**Search over biaxial strain in the (0001) plane for a chosen minimum direct gap in AlGa2In3P6 (P3m1)**

The minimum direct gap of AlGa2In3P6 (P3m1) is to be brought to 0.777 eV (tolerance 0.010 eV) by varying the biaxial strain in the (0001) plane. Each run uses rev-vdW-DF2 in CP2K. Before these calculations, each structure was relaxed with PBEsol. Runs can be set up at -2.4, -1.2, 0, +1.2 and +2.4 %. Intermediate settings are not possible.

Initial setting 0 %. Result: 0.681 eV.

Below target. To find the direction, a second run at +2.4 %: 0.525 eV.

A straight line through the last two runs reaches the target at about -1.5 %. Nearest available setting -1.2 %: 0.742 eV.

Not yet far enough. Continuing in the same direction to -2.4 % gives 0.773 eV.

The target was 0.777 eV, and this result is within tolerance. Done.